Here the search runs over 12 crystals of three elements, seeking a minimum direct gap of 4.435 eV within 0.100 eV. We compute one candidate at a time, with LDA in CP2K.

For reference, the table below lists the volume per atom of every candidate, taken from earlier calculations.

```
candidate  structure  volume per atom (Å³)
Mg2SnO4       spinel                  11.0
AlGa5As6          Pm                  22.2
Ge3Sb2O9      P6_3/m                  14.1
Zn2CdS3        I-4m2                  20.5
VTl3Se4        I-43m                  27.1
Mg2SeS           R3m                  24.1
Zn4Te3Se          Pm                  25.9
HgPbS2          P3m1                  28.5
MgCN2           R-3m                  10.6
AlInO3      P6_3/mmc                  10.7
ScB2N3      P6_3/mcm                  13.3
SnPb3Te4        Cmmm                  31.7
```

Among crystals of three elements, a larger volume per atom has mostly gone together with a smaller minimum direct gap in earlier results, and we use this to choose.

1. We calculate Ge3Sb2O9 first and obtain 3.310 eV.
2. Since this falls short, we choose a candidate with a smaller volume per atom, namely MgCN2 (10.6 Å³). Its result is 4.501 eV.

That matches 4.435 eV within the tolerance, so this crystal is the one sought, found after two runs.